### Finding a given electron affinity among films with (110) faces that contain selenium

The question is which of 11 films with (110) faces that contain selenium has an electron affinity of 4.988 eV, within 0.100 eV. The electron affinity is calculated with PBE in GPAW, one candidate at a time.

Previous calculations provide the band gap for all candidates, as follows:

| candidate | crystal structure | film | band gap (eV) |
|---|---|---|---|
| Pb2SeS(110) | P4/mmm | 12.2 Å | 1.14 |
| Pb3SeS2(110) | I4/mmm | 12.2 Å | 1.11 |
| Si7Se2S12(110) | – | 14 Å, Se at the surface | 2.12 |
| NaAgSe(110) | – | 10 Å, Ag at the surface | 0.54 |
| Si4SeO7(110) | – | 12 Å, Se at the surface | 2.88 |
| GaAgSe2(110) | I-42d | 8.6 Å | 1.31 |
| Hg3Te2Se(110) | – | 14 Å, Se at the surface | 0.18 |
| BaSe(110) | rock salt | 18.9 Å | 1.63 |
| CaSe(110) | rock salt | 4.2 Å | 2.52 |
| CdSe(110) | zinc blende | 13.1 Å | 1.12 |
| Li3PSe2S2(110) | Fmm2 | 11.6 Å | 2.20 |

Earlier results for films with (110) faces that contain selenium point to a rule that holds for most of them: a larger band gap goes with a smaller electron affinity. The candidates were picked on that basis. For Si7Se2S12(110), the first candidate, the result is 4.214 eV. That is too low, so the next candidate has a smaller band gap: GaAgSe2(110), at 1.31 eV. It gives 4.359 eV. Below the target. NaAgSe(110) has a smaller band gap, 0.54 eV, and gives 4.967 eV. This is the crystal in question. The search is finished after three runs.